**Finding the biaxial strain in the (0001) plane that gives LiNbO3 (R-3c) the wanted strain normal to the plane**

Our question is this: which biaxial strain in the (0001) plane brings the strain normal to the plane of LiNbO3 (R-3c) to 2.5 %, to within 0.2 %? To find out, we run calculations with PBEsol in ABINIT. For this question, the runs are limited to -3, -1.5, +1.5 and +3 %. Other settings cannot be computed here.

The calculation at +3 % comes first and gives −2.0 %.

Our result is too low, so we need to move the setting. We know that a crystal that is stretched in a plane usually gets thinner across it. That points us to +1.5 %, which gives −1.1 %.

A linear estimate based on the last two runs points to about −4.5 %. At −3 %, the nearest available setting, the result is 2.5 %.

Good, that lies within the tolerance of the target value. The search ends here.